We want the pressure at which TiWO5 (Pm) has a lattice parameter a of 6.074 Å, give or take 0.003 Å. The runs below use PBEsol in VASP. For this one, runs can be done at 0, 2.5, 5 and 7.5 GPa and nowhere in between.

At 0 GPa the result is 6.121 Å. At this point the result is too high. The physics helps here: pressure usually shortens the lattice parameters. So 5 GPa is the sensible next step, and it returns 6.076 Å. The result is within the tolerance around the target, which ends the search after two runs.